Among 14 crystals of space group P-6m2, one with an elastic constant C33 of 716.26 GPa (tolerance 20.00 GPa) is sought. Candidates are calculated one by one using MACE-MPA-0 in MACE.

The candidates and their volumes per atom, as obtained in earlier calculations, are listed here.

```
candidate    volume per atom (Å³)
In2Ni3Ag                    17.23
YGaIn2O6                    13.64
TiTa6SiC4                   13.19
Ga2AgAuO4                   12.61
BaCaO2                      17.82
TaNb3N4                     10.85
Zr2HfNbN4                   11.64
InNi4Ag                     13.76
CoRu2W                      13.77
Li2NbCuO4                   11.75
TiNb2N3                     10.57
TaAlCo6                     11.86
HfCo6Si2Ge4                 12.90
Ru4GeSn                     15.05
```

The choice of candidates follows a trend seen earlier for crystals of space group P-6m2. Where the volume per atom is larger, the elastic constant C33 is mostly lower. Run 1: InNi4Ag, 290.83 GPa. Since the result is below target, TiNb2N3 is chosen for its smaller volume per atom of 10.57 Å³. It gives 719.86 GPa. That matches the target of 716.26 GPa, so this crystal is the one sought. The search is complete after two runs.